Selecting from crystals that contain zirconium by formation energy

The search covers 9 crystals that contain zirconium. For each candidate, CP2K 2026.2 calculates the formation energy with PBE. The target is -0.549 eV/atom, with a tolerance of 0.090 eV/atom.

Each candidate has a mean nearest-neighbour distance from earlier calculations. These values are collected in the following table.

```
candidate                  mean nearest-neighbour distance (Å)
PbZrO3 (cubic perovskite)                               2.2740
ZrHfNb2O8 (P422)                                        2.0250
Zr2HfTiSe8 (I-42m)                                      2.5942
Zr2TiPb3O9 (Pm)                                         2.0707
ZrSiO4 (Cmmm)                                           1.8702
Na2ZrMoO6 (R3)                                          2.0447
ZrHfTi2O8 (Pmmm)                                        2.0179
Zr4Si3Ge (P2/m)                                         2.7280
BaSrZr2O6 (P4/mmm)                                      2.2741
```

Earlier results for crystals that contain zirconium show that those with a larger mean nearest-neighbour distance mostly have a higher formation energy. This guides the choice of candidates.

Zr2TiPb3O9 is calculated first. It gives -2.387 eV/atom. The result lies below the target. The search moves to a larger mean nearest-neighbour distance. The next candidate is Zr2HfTiSe8, with 2.5942 Å. It yields -1.022 eV/atom. This result is too low. The next candidate therefore has a larger mean nearest-neighbour distance. It is Zr4Si3Ge, with a mean nearest-neighbour distance of 2.7280 Å. Its result is -0.595 eV/atom. This crystal is the one that was looked for. The search ends here.